Finding the thickness of a film with (11-20) faces that gives ScGa3C3 (P-6m2) the wanted mean nearest-neighbour distance

Using the unnamed code with r2SCAN, I searched for the thickness of a film with (11-20) faces at which the mean nearest-neighbour distance of ScGa3C3 (P-6m2) comes to 2.0057 Å, within 0.0010 Å. Calculations were possible at 3.4, 5.1, 6.9 and 8.6 Å, and at no other settings.

Starting point 3.4 Å, result 1.9777 Å. The value from the first run is too low, and that run used the end setting of the range. So the only settings worth trying are on the opposite side. With 6.9 Å the result is 1.9843 Å.

Still short of the target in the right direction, so I continued to 8.6 Å and got 2.0053 Å. Close enough to the target of 2.0057 Å. Done after three runs.